Reaching a target minimum direct gap in MgSiO3 (Cm) by adjusting the biaxial strain in the (100) plane

We seek the biaxial strain in the (100) plane at which MgSiO3 (Cm) has a minimum direct gap of 1.408 eV, to within 0.020 eV. The answer comes from PBE+D3 calculations run in SIESTA. The atomic positions and cell shapes had been optimised with PBEsol in advance. No settings other than -1.5, -0.75, 0, +0.75 and +1.5 % can be run.

The search begins at +0.75 %, which yields 1.598 eV. The result lies above the target. A single run gives no direction, so the next run is at +1.5 %. This yields 1.655 eV. A linear estimate from the last two results points to about −1.75 %. The closest setting that can be used is −1.5 %. It yields 1.331 eV. A linear estimate based on the two most recent runs gives about −0.79 %. The nearest setting available is −0.75 %, and the result there is 1.404 eV. The target of 1.408 eV is thus met within the tolerance. The search ends after four runs.

All runs discussed so far are collected in the following table, in the order of their execution.

| strain (%) | minimum direct gap (eV) |
|---|---|
| 0.75 | 1.598 |
| 1.5 | 1.655 |
| −1.5 | 1.331 |
| −0.75 | 1.404 |